This workflow searches for the pressure that brings the Fermi velocity of Cu (fcc) to 11.323 ×10⁵ m/s (tolerance 0.006 ×10⁵ m/s). Each run is a PBE calculation in PySCF. The geometries used here were obtained from an earlier relaxation with PBEsol. Runs are possible at 0, 1.5, 3 and 6 GPa and at no other setting.

The search begins with a run at 3 GPa. The result is 11.354 ×10⁵ m/s. Since the value is too high and one run gives no sense of direction, 6 GPa is tried next. The result is 11.411 ×10⁵ m/s. Drawing a straight line through the two most recent points suggests about 1.4 GPa. The closest setting that can be used is 1.5 GPa, yielding 11.324 ×10⁵ m/s. The result is close enough to 11.323 ×10⁵ m/s, and the search stops here after three runs.